This entry looks for a Young's modulus of 43.56 GPa, to within 7.00 GPa, among 14 crystals of space group I4/mmm that contain tin, calculating one candidate at a time with MACE-MPA-0 in MACE. Previous calculations give these formation energies for the candidates.

```
candidate      formation energy (eV/atom)
Ba4TiRuSn2O12                     −2.4342
Ba4Zr2SnPbO12                     −2.7310
Sn3Te2S                           −0.3086
Sr4Ti2NbSnO12                     −2.9754
Nb8Sn                             −0.0481
Ba3Sn2O7                          −2.4148
NiAuSn                            −0.1153
SnPb4Se2S3                        −0.5193
Al4Sn                              0.1032
Sc2FeGe2Sn4                       −0.1545
SnPb6Se7                          −0.5543
HoOs2Sn2                           0.0338
Sn4PbSe5                          −0.4611
InAuSn                            −0.0964
```

Previous data on crystals of space group I4/mmm that contain tin link a higher formation energy to a lower Young's modulus in most cases, and that steers which candidate comes next.

Starting with Ba4Zr2SnPbO12, the result is 185.97 GPa. The result lies above the target, so the search moves to a higher formation energy. Sn4PbSe5, at −0.4611 eV/atom, gives 51.92 GPa. The linear estimate from the last two results is a formation energy of about −0.3195 eV/atom. Of the crystals left, Sn3Te2S, at −0.3086 eV/atom, is nearest, and it gives 51.20 GPa. Above target, so the next pick is Sc2FeGe2Sn4, whose formation energy, −0.1545 eV/atom, is higher. Result: 20.86 GPa. Search closed without a result. The target was 43.56 GPa, and from the completed runs and the search rule the formation energy needed falls between −0.3086 eV/atom and −0.1545 eV/atom. For the candidates still untried, every formation energy lies outside that range. Sn3Te2S's result of 51.20 GPa came closest.